Which of 9 crystals that contain calcium has a density of states near the Fermi level of 0.426 states/eV per atom, within 0.020 states/eV per atom? We answer this one candidate at a time. Each calculation uses PW91 in SIESTA. Each candidate's mean nearest-neighbour distance was calculated before. The values are listed here.

| candidate | structure | mean nearest-neighbour distance (Å) |
|---|---|---|
| Ca2LiInO4 | P4/mmm | 2.163 |
| Ca3GeP | Pm-3m | 2.912 |
| CaIn | CsCl type | 3.360 |
| CaCu5 | P6/mmm | 2.581 |
| Ca3GeN | Pm-3m | 2.608 |
| CaMoO3 | cubic perovskite | 2.144 |
| Ca2LiGaO4 | P4/mmm | 2.074 |
| CaPt5 | P6/mmm | 2.767 |
| CaMnBi2 | P4/nmm | 3.088 |

We limit the rule to crystals that contain calcium. For these, earlier results show that a larger mean nearest-neighbour distance mostly means a higher density of states near the Fermi level. The next candidate is chosen accordingly.

First candidate: Ca2LiGaO4, with a density of states near the Fermi level of 0.207 states/eV per atom.

Too low. The next candidate needs a larger mean nearest-neighbour distance. We take CaCu5, at 2.581 Å. The result is 0.415 states/eV per atom.

The result meets 0.426 states/eV per atom. So this crystal is the answer.